We look for the pressure at which the density of LiAlSi (half-Heusler) reaches 2.236 g/cm³, within 0.010 g/cm³, using rSCAN in GPAW 26.7.0. We can run at 0, 2.5, 5, 7.5 and 10 GPa only.

We start at 7.5 GPa and obtain 2.182 g/cm³. The value so far is too low. Since pressure raises the density, the next run uses 10 GPa, which gives 2.237 g/cm³. The target of 2.236 g/cm³ is thus met within the tolerance after two runs.